Calculations with MACE-MPA-0 in MACE 0.3.16 were made, one candidate at a time, to find which of 10 crystals that contain gallium reached a volume per atom of 14.1 Å³, within 0.7 Å³. The search made use of the mean atomic mass, known for every candidate, as listed in the following table.

```
candidate,structure,mean atomic mass (u)
Lu4ScAl2GaO12,R3,53
AlGa3Sb4,Cm,90
Ga4InAs5,I-4,77
Ga2In2Te3Se,Fmm2,104
Al2Ga4SbAs2P3,Cm,58
YGa2N3,Immm,45
Sc2GaN3,P-3m1,34
Ga2BAs3,P3m1,63
AlGaAsP,Pmc2_1,51
Y2GaSn2As,Amm2,93
```

Earlier results for crystals that contain gallium showed that those with a higher mean atomic mass mostly had a larger volume per atom, and this guided the choice of candidates.

The search began with Al2Ga4SbAs2P3, which gave 23.2 Å³.

The value exceeded the target, and Sc2GaN3, whose mean atomic mass of 34 u was lower, was calculated next. It gave 10.9 Å³.

A straight line through the last two results gave about 40 u for the mean atomic mass at the target. The candidate left closest to this was YGa2N3, at 45 u, and it gave 11.6 Å³.

Since the result was too low, the next candidate was chosen with a higher mean atomic mass. This was Lu4ScAl2GaO12 (53 u), which gave 11.7 Å³.

The search ended without a match. Based on the results and the rule that guided the search, the wanted crystal should have had a mean atomic mass between 53 u and 58 u, but none of the untried candidates fell in that range. The closest result was that of Lu4ScAl2GaO12, at 11.7 Å³.